### Which of the crystals that contain tellurium has the wanted band gap

The question was which of 13 crystals that contain tellurium had a band gap of 2.63 eV, within 0.05 eV. We calculated the band gap one candidate at a time, with r2SCAN in GPAW. Earlier work had computed the volume per atom for all candidates. The values follow.

```
candidate            volume per atom (Å³)
Ge2Sn6Te2Se5S (Pm)                  28.34
GeSb2Te4 (I-4m2)                    31.59
SrGa2Te4 (Cccm)                     33.67
NaGaTe2 (I4/mcm)                    29.02
CdHgTeS (P3m1)                      30.50
K2Te (antifluorite)                 45.53
ZnSnTeSe (P4/mmm)                   25.39
Zn5SnTeSe5 (P3m1)                   25.77
Cd2HgTe3 (Pm)                       35.15
ZnHg3TeSe2S (Amm2)                  28.36
GeTe (rock salt)                    26.44
PbTe (P6_3/mmc)                     42.86
Ge2TeSe (P4/mmm)                    24.35
```

We relied on a trend seen in crystals that contain tellurium. Where the volume per atom was larger, the band gap was mostly larger too. The next candidate was picked on that basis.

A first calculation on CdHgTeS gave a band gap of 0.00 eV. This was too low. We picked K2Te, with a larger volume per atom of 45.53 Å³. The result was 2.60 eV. This crystal met the target of 2.63 eV. The search ended.